A series of HSE06@PBE calculations with GPAW was used to identify the strain along [0001] under uniaxial stress at which the band gap of AlB2P3 (P3m1) comes to 0.89 eV, within 0.01 eV. The crystal structures had previously been relaxed with PBE. Calculations are available only at the following settings: -1, -0.5, 0, +0.5 and +1 %.

An initial calculation at 0 % yields 0.95 eV. As the result lies above the target and a single run does not indicate which way to proceed, we tried +1 %, which gives 0.83 eV.

The straight line through the last two points meets the target at roughly +0.50 %. We therefore ran +0.5 %, the nearest available setting, and obtained 0.89 eV. The result is within the tolerance, so no further runs were required.

The following table gathers the runs described above, arranged in the order in which they were made.

| strain (%) | band gap (eV) |
|---|---|
| 0 | 0.95 |
| 1 | 0.83 |
| 0.5 | 0.89 |